The question for AlBN2 (P3m1) is at which pressure its effective hole mass reaches 0.95 mₑ, within 0.01 mₑ. We are answering it with LDA calculations in PySCF. Before these calculations, we relaxed all structures with PBE. The available settings are 0, 5, 10 and 20 GPa, and nothing in between can be run.

The first run, at 0 GPa, gives 0.89 mₑ.

A value that is too low from the very end of the range narrows things down to one side. Our next run therefore used 5 GPa, and it returned 0.92 mₑ.

Following a straight line through the last two runs, the target should be near 10.0 GPa. At 10 GPa, the nearest setting available, we get 0.95 mₑ.

This is close enough to the target of 0.95 mₑ, and we stop after three runs.